### A target maximum zone-centre phonon frequency without LO shift among crystals of three elements

We search 11 crystals of three elements for a maximum zone-centre phonon frequency without LO shift of 540.05 cm⁻¹, within 20.00 cm⁻¹, calculating one candidate at a time with SevenNet-0 in SevenNet.

From earlier calculations, the bulk modulus of each candidate is already known, and the values are listed below.

| candidate | bulk modulus (GPa) |
|---|---|
| GdScTe2 (R-3m) | 58.76 |
| SiGeSn2 (Pm) | 47.60 |
| Ti4NbN5 (Immm) | 289.79 |
| CaRuO3 (Cmcm) | 143.15 |
| CoNi2Cu (Pmm2) | 190.80 |
| Cd5Te4Se (R3m) | 35.33 |
| HfMoN2 (Pmm2) | 337.74 |
| AlB4N5 (R3m) | 351.56 |
| Mg5Cu2O7 (C2/m) | 163.90 |
| Al5Sb2As3 (Imm2) | 58.69 |
| TiIr3O8 (Cmmm) | 245.72 |

To decide which candidate to try, we rely on earlier results for crystals of three elements, in which those with a higher bulk modulus mostly also have a higher maximum zone-centre phonon frequency without LO shift.

We start with Cd5Te4Se and obtain a maximum zone-centre phonon frequency without LO shift of 161.70 cm⁻¹.

The result is too low, so we pick CoNi2Cu, which has a higher bulk modulus of 190.80 GPa. Its calculation gives 245.61 cm⁻¹.

As this falls short, the next choice is Ti4NbN5, whose bulk modulus of 289.79 GPa is higher, and its result is 546.66 cm⁻¹.

We have therefore found the crystal in question and can stop here.